**The biaxial strain in the (10-10) plane at which YAl4N5 (R-3m) attains a prescribed volume per atom**

The volume per atom of YAl4N5 (R-3m) is to be brought to 9.49 Å³, within 0.02 Å³, by choosing the biaxial strain in the (10-10) plane. Calculations use PET-MAD-S 1.6+D3(BJ) in UPET. Only the settings -1, 0, +1 and +2 % are available for calculation.

Starting at 0 %, the result is 9.37 Å³. The search has so far given a value that is too low. We used the fact that stretching a crystal usually gives it more volume to choose the next setting. That setting is +2 %. The result is 9.64 Å³. The last two runs, joined by a straight line, point to about +0.9 %. The closest available setting, +1 %, gives 9.50 Å³. The deviation from 9.49 Å³ is within the tolerance. In total, the search took three runs.